We have been working through 11 crystals of space group R3m to find one with a minimum direct gap of 4.6 eV, within 0.2 eV, by calculating the minimum direct gap of each candidate in turn with WC in GPAW 26.7.0. As a starting point, the mean nearest-neighbour distance of each candidate, obtained in earlier calculations, is given in the table below.

| candidate | mean nearest-neighbour distance (Å) |
|---|---|
| NaGeNO | 1.8769 |
| RbBrO3 | 1.9633 |
| NaCSN | 1.6426 |
| B2SbAs | 2.1143 |
| Zn2AsI | 2.4680 |
| ZrSiC2 | 1.9713 |
| MgZnO2 | 1.9693 |
| GaBN2 | 1.6544 |
| AlAgS2 | 2.3982 |
| NaCNO | 1.5110 |
| Be3CdSe3S | 2.2386 |

Since earlier work on crystals of space group R3m found that a larger mean nearest-neighbour distance usually accompanies a smaller minimum direct gap, the candidates were chosen with this in mind.

1. The first candidate was Zn2AsI, whose minimum direct gap came out as 0.3 eV.
2. The result was too low. We therefore chose a candidate with a smaller mean nearest-neighbour distance, NaCSN with 1.6426 Å, and obtained 4.3 eV.
3. A linear estimate from the latest two points places the target at a mean nearest-neighbour distance of about 1.5807 Å, and NaCNO, whose mean nearest-neighbour distance of 1.5110 Å is closest among those left, gave 4.7 eV.

That matches the target of 4.6 eV, and the search was complete.